Calculations with r2SCAN in the unnamed plane-wave code are used to determine the strain along [001] under uniaxial stress at which the band gap of Al2InSb3 (Cm) comes to 0.751 eV, within a tolerance of 0.020 eV. The calculations, however, can only be carried out at 0, +1.5, +3 and +4.5 %, and at no other settings.

A first calculation at +1.5 % returns 1.041 eV. The value so far lies above the target. Since one run cannot show the direction to go, we try +4.5 % next and obtain 0.746 eV. The result is close enough to the target value of 0.751 eV to fall within the tolerance, and the search is complete after two runs. By interpolating between the results, we estimate that 0.751 eV exactly would correspond to about +4.45 %.